Which of 12 crystals of space group C2/c has a band gap of 3.2 eV, within 0.1 eV? I calculate the band gap with PBEsol in VASP 6.6.1, one candidate at a time.

Before starting, I list the mean nearest-neighbour distance of the candidates, which earlier calculations have already provided.

| candidate | mean nearest-neighbour distance (Å) |
|---|---|
| MgP2O6 | 1.575 |
| RbSbO2 | 2.190 |
| ScCuW2O8 | 1.895 |
| NaNiS2 | 2.337 |
| KSbO2 | 2.155 |
| TaP4 | 2.260 |
| TaW2Mo | 2.744 |
| ZnSi2SnO6 | 1.715 |
| Ga2O3 | 1.862 |
| FeCo3 | 2.433 |
| MgC2 | 1.598 |
| CsSbO2 | 2.230 |

I choose the candidates using a trend from earlier results: among crystals of space group C2/c, the band gap is mostly smaller where the mean nearest-neighbour distance is larger.

I start with KSbO2. The calculation gives 1.8 eV. This is too low, so I take a crystal with a smaller mean nearest-neighbour distance next: Ga2O3, whose mean nearest-neighbour distance is 1.862 Å. It gives 2.5 eV. I need a higher value, so I go to a crystal with a smaller mean nearest-neighbour distance. For ZnSi2SnO6, with 1.715 Å, I get 3.2 eV. This is the crystal I was looking for, so the search ends after three runs.